# Exercise: choosing among crystals that contain magnesium by minimum optical phonon frequency

Which of these 8 crystals that contain magnesium reaches a minimum optical phonon frequency of 39 cm⁻¹, within 4 cm⁻¹? Candidates are calculated singly with PET-MAD-S 1.6 in UPET. From earlier calculations, the candidates have the following values of volume per atom.

| candidate | volume per atom (Å³) |
|---|---|
| MgZr4GeC2 (P-6m2) | 17.84 |
| MgZnCd4S6 (P3m1) | 23.94 |
| Mg3CdTe3S (Pmm2) | 30.88 |
| Mg3Cd5SeS7 (R3m) | 24.78 |
| MgAuSn (half-Heusler) | 22.29 |
| MgAl (P4/mmm) | 18.76 |
| MgSnPbSe3 (P3m1) | 25.84 |
| Mg2Zn3CdTe6 (P3m1) | 31.26 |

Earlier results for crystals that contain magnesium show that a larger volume per atom mostly goes with a lower minimum optical phonon frequency. This guides the choice.

Calculating MgZr4GeC2 first yields a minimum optical phonon frequency of 65 cm⁻¹.

Too high, so the next pick has a larger volume per atom: MgAl, 18.76 Å³, giving 211 cm⁻¹.

Against the rule of thumb, MgAl lands further from the target. Clearly volume per atom alone does not decide, and we continue. Since the value is too high, Mg2Zn3CdTe6 follows, its volume per atom being larger at 31.26 Å³. It yields 20 cm⁻¹.

A linear estimate places the target at about 30.02 Å³ in volume per atom. Of the remaining crystals, Mg3CdTe3S (30.88 Å³) is nearest. Result: 37 cm⁻¹.

This is the crystal sought, found after four runs.